The search asks which of 16 films with (110) faces that contain oxygen has a work function of 3.2 eV, within 0.2 eV. The work function is calculated with PBEsol in Quantum ESPRESSO, one candidate at a time.

The following table lists the candidates together with their mean nearest-neighbour distance, which earlier calculations had already provided.

```
candidate,crystal structure,film,mean nearest-neighbour distance (Å)
Ti3S2O4(110),–,"8 Å, S at the surface",1.9514
LaO(110),rock salt,7.2 Å,2.4354
Nb4SbO5(110),–,"10 Å, Sb at the surface",2.0435
NaAgO(110),half-Heusler,7.9 Å,2.1982
NbO(110),Pm-3m,3.9 Å,1.9895
Zr2CO(110),P4/mmm,4.6 Å,2.2378
RuO2(110),Pa-3,5.1 Å,1.8811
Ti3Se2O4(110),–,"8 Å, Se at the surface",1.9930
TiTaO4(110),I4_1md,7.1 Å,1.9011
NiO2(110),I4/m,6.7 Å,1.8350
TaNb4O5(110),–,"10 Å, Ta at the surface",2.0002
NbVO4(110),I4_1md,7.0 Å,1.8808
PbO2(110),rutile,3.5 Å,2.1495
IrMoO5(110),Amm2,6.8 Å,1.7928
Ba2LiOsO6(110),Fm-3m,11.4 Å,2.0623
Nb4WO5(110),–,"10 Å, W at the surface",1.9921
```

Since earlier results for films with (110) faces that contain oxygen show that those with a larger mean nearest-neighbour distance mostly have a smaller work function, the mean nearest-neighbour distance served as a guide in choosing the next candidate. The search starts with PbO2(110), whose work function comes out at 6.4 eV. That result is too high, so the next candidate is a crystal with a larger mean nearest-neighbour distance: LaO(110), whose mean nearest-neighbour distance is 2.4354 Å. It gives 2.6 eV. Since the value lies below the target, the search moves to a smaller mean nearest-neighbour distance and takes Zr2CO(110) (2.2378 Å), which yields 2.6 eV. The value falls short, so NaAgO(110) is calculated next, as its mean nearest-neighbour distance of 2.1982 Å is smaller. This gives 3.3 eV. With this the search ended, since this crystal meets the target of 3.2 eV, after four runs in total.